For ScAl2InN4 (P3m1), we look for the biaxial strain in the (11-20) plane that gives a mean nearest-neighbour distance of 1.9230 Å, accepting a deviation of 0.0010 Å. The runs are done with VASP at the rSCAN level. In this protocol, the allowed settings are fixed to -2.25, -1.5, -0.75 and 0 %. Intermediate settings cannot be run.

The starting point is 0 %, with a result of 1.9438 Å. Known from physics: stretching a crystal usually moves its atoms apart. With the current value too high, the search moves to -1.5 % and obtains 1.9287 Å. A straight line through the last two runs reaches the target at about -2.07 %. The nearest available setting is -2.25 %, which gives 1.9223 Å. Since this value is within the tolerance, we stop here, after three runs.